For ZnTe (zinc blende), which strain along [111] under uniaxial stress gives a longitudinal speed of sound of 3.75 km/s within 0.01 km/s? Calculations with PBEsol in Quantum ESPRESSO decide. Only the settings 0, +1, +2 and +3 % are available for calculation.

First run, at +2 %: 3.78 km/s.

Above the target, with no direction known from a single run. Run 2, at +1 %: 3.81 km/s.

A straight line through the last two runs reaches the target at about +3.0 %. The nearest available setting is +3 %, which gives 3.75 km/s.

The result lies within the tolerance around the target 3.75 km/s. The search stops after three runs.